## Searching gallium vacancies for a given defect formation energy

Find which of 8 gallium vacancies has a defect formation energy within 0.2 eV of 4.8 eV. Each candidate is calculated in turn, using r2SCAN+D3(BJ) in the unnamed plane-wave code.

We begin with the outward shift of the neighbours of each candidate, known from earlier calculations.

\begin{tabular}{lrrr}
\hline
candidate & crystal structure & defect & mean outward shift of neighbours (Å) \\
\hline
GaIn3Se3S & P3m1 & Ga vacancy, cell of 31 atoms & -0.52 \\
Ga6As3P2N & Cm & Ga vacancy (site 2 of 6), cell of 35 atoms & 0.35 \\
Al2GaInN4 & I-4 & Ga vacancy, cell of 39 atoms & 0.26 \\
GaIn3Te2Se2 & P3m1 & Ga vacancy, cell of 31 atoms & -0.55 \\
Ga8Se5S3 & P3m1 & Ga vacancy (site 1 of 8), cell of 47 atoms & 0.02 \\
Ti3Ga & P6\_3/mmc & Ga vacancy, cell of 23 atoms & 0.02 \\
CaGa2O4 & spinel & Ga vacancy, cell of 27 atoms & 0.22 \\
GaP & zinc blende & Ga vacancy, cell of 31 atoms & -0.10 \\
\hline
\end{tabular}

In earlier results for gallium vacancies, the outward shift of the neighbours and defect formation energy mostly rise together, a larger outward shift of the neighbours going with a higher defect formation energy. This shapes the choice. The first candidate is the Ga vacancy in GaIn3Se3S. Its defect formation energy comes out at 2.6 eV. The value is too low. Moving to a larger outward shift of the neighbours, the Ga vacancy in GaP (−0.10 Å) gives 4.9 eV. This crystal therefore meets the requirement, which ends the search.